The question here: at what biaxial strain in the (10-10) plane does the strain normal to the plane of Ti (hcp) reach -0.96 %, within 0.20 %? We answer it with vdW-DF calculations in SIESTA. Calculations can be done at -2.4, -1.2, +1.2 and +2.4 % and at no other settings.

Our first calculation is at -1.2 %, and it gives 1.22 %.

So far the result is too high. We know that a crystal that is stretched in a plane usually gets thinner across it. That points us to +2.4 %, and this run gives -2.06 %.

A straight line through the last two runs reaches the target at about +1.2 %. The nearest available setting is +1.2 %, and it gives -1.05 %.

This is within the tolerance, and no further runs are needed.